# Pressure as a handle on the Poisson's ratio of ScB2 (P6/mmm)

Here's a search for the pressure at which ScB2 (P6/mmm) has a Poisson's ratio of 0.1224 (tolerance 0.0020). All runs are PBEsol, done in VASP. Runs are limited to 0, 5, 10, 15 and 20 GPa, and no other settings are available.

The first setting tried is 10 GPa, which gives 0.1410.

That's too high, and from one run there's no telling which way to go, so the second run is at 20 GPa. It gives 0.1556.

Drawing a straight line through the last two results puts the target at roughly -2.7 GPa. The closest available setting, 0 GPa, gives 0.1225.

0 GPa does it, with 0.1225. The target of 0.1224 was reached in three runs.